The task is set for ZnO (wurtzite). At which thickness of a film with (11-20) faces does its minimum direct gap come to 1.59 eV, within 0.02 eV? Calculations with LDA in Quantum ESPRESSO are used to answer this. The crystal structures were relaxed beforehand with PBE. This is a different method. Runs are possible only at 4.9, 6.6, 8.2 and 9.9 Å.

The starting point is 6.6 Å. There, 1.44 eV is found.

This is too low. From one run, the direction is not known. So a second run is made at 8.2 Å. It gives 1.30 eV.

The last step went the wrong way. So the next run is made on the other side, at 4.9 Å. It gives 1.59 eV.

With this, the tolerance is met after three runs. No further runs are made.

The runs are collected in the table below. They are given in the order in which they were carried out.

| thickness (Å) | minimum direct gap (eV) |
|---|---|
| 6.6 | 1.44 |
| 8.2 | 1.30 |
| 4.9 | 1.59 |